**Identification of a crystal with the required minimum direct gap among crystals that contain tellurium**

The search covers 10 crystals that contain tellurium, with a target minimum direct gap of 0.653 eV and a tolerance of 0.030 eV. Calculations are made with r2SCAN in VASP 6.6.1, one candidate at a time. Structures relaxed beforehand with HSE06+D3 were used. For each candidate, the known mean atomic mass is given in the following table.

```
candidate	structure	mean atomic mass (u)
Bi6Te3Se4S2	Cm	134
InGeTe3	R-3	114
Bi2Te3	R-3m	160
Te2C	Pbcn	89
Bi2Te2Se	R-3m	150
Bi6Te3Se4S2	P-1	134
Sn4TeS7	P3m1	69
Bi3SbTe4Se2	Pm	142
Bi2TeSe2	R-3m	141
SiBiTe3	R-3	124
```

Among crystals that contain tellurium, a higher mean atomic mass has mostly been found together with a smaller minimum direct gap in earlier calculations, and the search is guided accordingly. First, Bi2TeSe2 is calculated. Its minimum direct gap is 1.102 eV. Too high. A higher mean atomic mass is chosen next, that of Bi2Te3 (160 u), which yields 0.650 eV. This matches 0.653 eV within the tolerance, so the search is concluded with this crystal.